A crystal with a change in volume per atom of 1.09 %, within 0.10 %, was searched for among 12 point defects in crystals that contain gallium. To this end, the change in volume per atom was computed with GPAW, using PBEsol, for one candidate at a time. The distance to the site's neighbours of each candidate, as known from earlier calculations, is listed in the following table.

| candidate | crystal structure | defect | mean distance to neighbours (Å) |
|---|---|---|---|
| Al3Ga2SbAs4 | R3m | Mg-doped, cell of 30 atoms | 2.6093 |
| GaInAu | half-Heusler | Zn-doped, cell of 24 atoms | 2.6248 |
| Al5GaAs6 | Pmm2 | Sb-doped, cell of 24 atoms | 2.6023 |
| Ga3In2As5 | Cm | 25% Ge | 2.5108 |
| LiGaSe2 | Pna2_1 | Sb-doped, cell of 32 atoms | 2.7559 |
| AlGa4As5 | I-4 | Pb-doped, cell of 40 atoms | 2.7071 |
| Ga3SbAs2 | Cm | 16.7% Be | 2.3271 |
| KGa2In2 | I4/mmm | 25% Al | 2.7861 |
| GaB2As3 | P3m1 | 25% Si | 2.3750 |
| Ga2InSb2As | P3m1 | Sn-doped, cell of 24 atoms | 2.7020 |
| Al3GaIn3As7 | R3m | S-doped, cell of 42 atoms | 2.5069 |
| GaInSb2 | P-4m2 | Cd-doped, cell of 32 atoms | 2.7649 |

Among point defects in crystals that contain gallium, a larger distance to the site's neighbours has been found in earlier results to go mostly with a larger change in volume per atom, and the selection was guided accordingly.

The first candidate was Ga3SbAs2 with 16.7% Be, for which a change in volume per atom of -5.04 % was obtained.

As the value was too low, Cd-doped GaInSb2 was taken next because of its larger distance to the site's neighbours of 2.7649 Å. A value of 0.67 % was obtained.

A crystal with a larger distance to the site's neighbours was required, since the result was too low. For KGa2In2 with 25% Al, with 2.7861 Å, the calculation yielded 1.09 %.

This crystal is therefore the one that was sought, and the search was ended.